The aim is to find the strain along [100] under uniaxial stress at which SnPb2Se2S (Immm) has a mean nearest-neighbour distance of 3.0030 Å (within 0.0009 Å), using PET-OMat-S calculations carried out with UPET 0.3.1. Only the settings -1.5, -0.75, 0, +0.75 and +1.5 % were accessible in the calculations.

A value of 3.0071 Å is obtained in the first run, at 0 %. So far the result is too high, and stretching a crystal usually moves its atoms apart. The search therefore moves to -1.5 %, where the value is 2.9985 Å.

Joining the last two runs by a straight line gives an estimate of about -0.72 %, and the closest setting that can be used, -0.75 %, gives 3.0028 Å. With this value inside the tolerance, the search is complete.